The aim was to find which of 11 films with (11-20) faces that contain oxygen had a maximum atomic spin moment of 3.00 μB, within 0.20 μB. The maximum atomic spin moment was calculated with PBEsol in the unnamed code, one candidate at a time. The mean nearest-neighbour distance of each candidate was known from earlier calculations and is listed in the table below.

```
candidate         crystal structure                    film  mean nearest-neighbour distance (Å)
TiAlO3(11-20)                   R3c                   7.4 Å                                1.859
LiFeO2(11-20)                  R-3m                   5.6 Å                                1.901
Mn2ZnO6(11-20)                P-31m                   9.6 Å                                1.788
GdGaO3(11-20)                     –  7 Å, Ga at the surface                                1.919
CaFeSO(11-20)                P6_3mc                   7.5 Å                                2.005
MgZnCuO3(11-20)                P3m1                   8.0 Å                                1.894
CoAs2O6(11-20)                P-31m                   9.6 Å                                1.823
La2CoCuO6(11-20)                R-3                   8.2 Å                                1.959
LaGdO3(11-20)                     –  7 Å, La at the surface                                2.262
Gd2O3(11-20)                  P-3m1                   5.6 Å                                2.201
GdScO3(11-20)                     –  7 Å, Sc at the surface                                2.053
```

The choice of candidates followed earlier results for films with (11-20) faces that contain oxygen, in which a larger mean nearest-neighbour distance mostly came with a larger maximum atomic spin moment.

The first candidate was GdGaO3(11-20), with a maximum atomic spin moment of 6.77 μB. The result exceeded the target, and Mn2ZnO6(11-20), whose mean nearest-neighbour distance was 1.788 Å, was chosen for its smaller mean nearest-neighbour distance. It gave 2.17 μB. The linear estimate from the last two results pointed to a mean nearest-neighbour distance of about 1.812 Å, and CoAs2O6(11-20), whose mean nearest-neighbour distance was 1.823 Å, came closest of the remaining crystals. It gave 2.55 μB. A linear estimate through the last two results suggested a mean nearest-neighbour distance near 1.864 Å. The nearest remaining candidate, TiAlO3(11-20) at 1.859 Å, yielded 0.73 μB. TiAlO3(11-20) did not follow the expected trend. Its result lay further from the target, showing that more than the mean nearest-neighbour distance mattered, and the search continued from there. Since the value was below the target, the search moved to a larger mean nearest-neighbour distance with LiFeO2(11-20), at 1.901 Å, which gave 3.16 μB. This crystal was the one sought, and no further candidates were examined.